Which biaxial strain in the (0001) plane gives GaAlN2 (P3m1) a c-axis lattice thermal conductivity at 300 K of 103 W/(m K) within 1 W/(m K)? Calculations with PBEsol in VASP 6.6.1 answer this. No settings other than 0, +1, +2 and +3 % can be run.

Starting from 0 % gives 122 W/(m K). Since the first run, at the extreme setting, came out too high, the search can only move in one direction. +2 % comes next and gives 104 W/(m K). This meets the target within the tolerance, which ends the search.